### Which biaxial strain in the (001) plane gives the wanted density of states near the Fermi level for Nb3Sn (Pm-3n)

I look for the biaxial strain in the (001) plane that gives Nb3Sn (Pm-3n) a density of states near the Fermi level of 1.101 states/eV per atom, within 0.020 states/eV per atom. Method: LAK, run in VASP 6.6.1. Before computing the values, I relaxed the structures with r2SCAN. I can only run the calculation at 0, +1, +2 and +3 %.

I begin with 0 % and get 1.380 states/eV per atom. I started at one end of the available settings and the value was too high. Every remaining setting lies on one side. With +2 % the value is 1.091 states/eV per atom. This is close enough to 1.101 states/eV per atom. The search ends after two runs. Interpolating between runs, I expect exactly 1.101 states/eV per atom at about +1.93 %.